The question is which of 10 crystals of space group P-43m reaches a band gap of 2.687 eV, within 0.060 eV. Each candidate is calculated in turn, with PBEsol+D3(BJ) in SIESTA.

The candidates, with their known mean atomic mass:

| candidate | mean atomic mass (u) |
|---|---|
| AlGa3P4 | 45 |
| Zn3CdTe4 | 102 |
| Na5Li3O4 | 17 |
| Zn4SeS3 | 55 |
| Si3SnC4 | 31 |
| Mg3CdS4 | 39 |
| Al3GaP4 | 34 |
| MgCd3S4 | 61 |
| In3BP4 | 60 |
| Li4SO | 13 |

Earlier results for crystals of space group P-43m show a trend. Those with a higher mean atomic mass mostly have a smaller band gap. This guides the choice of candidates.

The first candidate, Si3SnC4, gives 1.663 eV. The last result is too low, so the search moves to a lower mean atomic mass. Li4SO (13 u) gives 2.708 eV. The result is within the tolerance. This crystal is the answer. The search took two runs.